For Sn2Se3S (P2/m) I wanted the biaxial strain in the (001) plane at which the band gap reaches 0.99 eV, within 0.02 eV. I searched for it with HSE06@PBE calculations in GPAW. Before these calculations, the crystal structures were relaxed with PBE+D3(BJ). The available settings are 0, +1.2, +2.4 and +3.6 %. No runs are possible between or beyond these values.

The first run, at 0 %, gave 1.13 eV. The first run, made at the limit of the available settings, produced a value that was too high. All remaining candidates therefore lay on one side of it, and of these I took +2.4 %, which gave 0.90 eV.

A straight line through the last two runs reaches the target at about +1.5 %. The nearest setting available is +1.2 %, and it gave 1.00 eV. Since this lies within the tolerance, no further runs were needed. The search took three runs in total.